## Finding the biaxial strain in the (0001) plane that gives AlGaO3 (R3m) a chosen minimum direct gap

The question here is which biaxial strain in the (0001) plane sets the minimum direct gap of AlGaO3 (R3m) to 4.01 eV, within 0.02 eV, and we answer it with HSE06@PBE calculations in GPAW. We use crystal structures that were relaxed beforehand with rev-vdW-DF2. Calculations are possible at 0, +0.5, +1 and +1.5 % and at no intermediate or further settings.

Our first run uses 0 % and returns 3.64 eV. A first result below the target at the outermost setting leaves only one direction open. The search therefore turns to +1 % and finds 3.75 eV.

The direction is right, but the step is too short. At +1.5 %, further along, the result is 4.02 eV. This lies within the tolerance of the target, so the search ends. By interpolation, we estimate that exactly 4.01 eV lies at about +1.481 %.

The runs described so far appear in the following table in the order of their completion.

```
strain (%)  minimum direct gap (eV)
0                              3.64
1                              3.75
1.5                            4.02
```